The aim is to find the strain along [0001] under uniaxial stress at which TaNb4N5 (P-6m2) has a uniaxial stress of 6.2 GPa, to within 2.0 GPa. Calculations use PBEsol in VASP. The available settings are -2, -1, +1 and +2 %. No other settings can be run.

The search begins at -2 %, which gives -16.0 GPa. So far the value is too low. We know that more stretching needs more tensile stress. The search therefore moves to +1 % and obtains 7.5 GPa. That is close enough to 6.2 GPa. No further runs are needed.